# Which biaxial strain in the (001) plane gives RbKMn2F6 (Fm-3m) the wanted volume per atom

I looked for the biaxial strain in the (001) plane that brings the volume per atom of RbKMn2F6 (Fm-3m) to 16.06 Å³, within 0.02 Å³, using PBE in GPAW and trying one setting after another. I should add that I can only run the calculations at 0, +0.75, +1.5 and +2.25 % and at nothing in between.

The first run, at 0 %, gave 15.63 Å³. Since the value was too low and stretching a crystal usually gives it more volume, the sensible next step was +1.5 %. It gave 15.92 Å³. From a linear estimate based on the last two runs, the target should lie near +2.22 %, so I went to the nearest available setting, +2.25 %, and got 16.07 Å³. Since this lies within the tolerance, the search was complete after three runs.